You wanted to know at which strain along [110] under uniaxial stress LaAlO3 (cubic perovskite) has a uniaxial stress of 8.90 GPa, to within 1.00 GPa. I ran PBE+D4 in VASP 6.6.1 at several settings to find out. Only -3, -1.5, +1.5 and +3 % are available as settings for these runs.

The first run, at -1.5 %, gave -5.44 GPa.

With the current value too low, and given that more stretching needs more tensile stress, the sensible next step was +3 %. It produced 9.57 GPa.

With that, the target of 8.90 GPa is met within the tolerance, and the search is done.